# Locating the share of In replaced by Al at which InN (wurtzite) reached the desired lattice parameter c

The question was at which share of In replaced by Al the lattice parameter c of InN (wurtzite) would reach 5.03 Å, within 0.04 Å. Calculations with PBE in ABINIT 10.8.3 were used to answer it. Calculations could be performed at 0, 25, 50, 75 and 100 %, and at these settings alone.

A first run was made at 75 %. It gave 5.25 Å.

The value was too high. Since one run alone did not indicate the direction, a second one followed at 100 %, giving 5.02 Å.

Since the value was within the tolerance, the search concluded, having required two runs in all.

Exactly 5.03 Å would have required a setting of about 98.9 %, as interpolated between the runs.